This entry determines the pressure at which the entropy at 298 K of InI (Cmcm) reaches 53.08 J/(K·mol of atoms), within 0.20 J/(K·mol of atoms), using PBEsol calculations in VASP. Runs exist for 0, 1, 2, 3 and 4 GPa only.

The search begins at 0 GPa, with a result of 58.59 J/(K·mol of atoms). Too high a value at the very first setting, which lies at one end of the range, leaves settings on one side only. Of these, 2 GPa is tried next and gives 54.82 J/(K·mol of atoms). The last two runs, joined by a straight line, point to roughly 2.9 GPa. 3 GPa is the closest setting available and yields 53.49 J/(K·mol of atoms). The last step went the right way but not far enough, so the next run goes further, to 4 GPa. It gives 52.36 J/(K·mol of atoms). Between 3 GPa and 4 GPa, which are neighbours among the available settings, the result passes through 53.08 J/(K·mol of atoms), yet neither run lands within the tolerance. The search ends with 3 GPa as the closest, at 53.49 J/(K·mol of atoms). Interpolating linearly gives about 3.4 GPa.